The aim is to find, among 13 crystals that contain sulfur, one with a density of 8.416 g/cm³, within 0.100 g/cm³. We calculate the density for one candidate at a time with LDA in SIESTA 5.4.2. Here is the mean atomic mass of every candidate, known beforehand:

\begin{tabular}{lr}
\hline
candidate & mean atomic mass (u) \\
\hline
MgS (Cmcm) & 28 \\
ZrHfS4 (P2/m) & 66 \\
Sn4SeS7 (Pm) & 65 \\
TaVS5 (Pm) & 56 \\
ZrHf3Se2S6 (Pm) & 81 \\
TaPtSe2S2 (C2/m) & 100 \\
TaNbPdS6 (Cm) & 64 \\
BiSbS3 (R3m) & 85 \\
As4Te3S3 (R3m) & 78 \\
MgCd2Se2S (P2\_1) & 73 \\
Zn2AlAgS4 (I-42m) & 49 \\
ZnPbS2 (R-3m) & 84 \\
In2S3 (P-3m1) & 65 \\
\hline
\end{tabular}

Earlier results for crystals that contain sulfur show that those with a higher mean atomic mass mostly have a higher density. This helps decide which candidate to try next. The first candidate is ZrHf3Se2S6, with a density of 6.401 g/cm³. That is too low, so next comes a crystal with a higher mean atomic mass: TaPtSe2S2, at 100 u. It gives 8.436 g/cm³. That matches the target of 8.416 g/cm³, so the search ends here.